For KBr (rock salt), the share of Br replaced by H giving a transverse speed of sound of 2.005 km/s (within 0.050 km/s) is determined by a series of PBEsol runs in VASP 6.6.1. No settings other than 0, 25, 50, 75 and 100 % were considered in the runs.

The search is started at 100 %, which gives 2.713 km/s.

Since the value at the extreme setting was already too high, the search is limited to the settings on one side. 75 % is tried next and gives 2.318 km/s.

A linear estimate from the last two runs places the target at about 55 %, so the nearest available setting, 50 %, is used. It gives 2.039 km/s.

The target of 2.005 km/s is met within the tolerance, and the search is stopped.